**Mean nearest-neighbour distance of GeSb2Te2S2 (Cm) as a function of pressure**

Calculations with PET-OMat-S in UPET are carried out at several settings of pressure in order to determine where the mean nearest-neighbour distance of GeSb2Te2S2 (Cm) reaches 2.599 Å, within 0.001 Å. Calculations are available only at the following settings: 0, 0.5, 1 and 1.5 GPa.

A first calculation is carried out at 0 GPa. It gives 2.594 Å. With the first run placed at the limit of the range and its value below the target, the choice of direction is fixed. The workflow proceeds to 0.5 GPa, for which the result is 2.599 Å. This result is within the tolerance, and the search ends after two runs.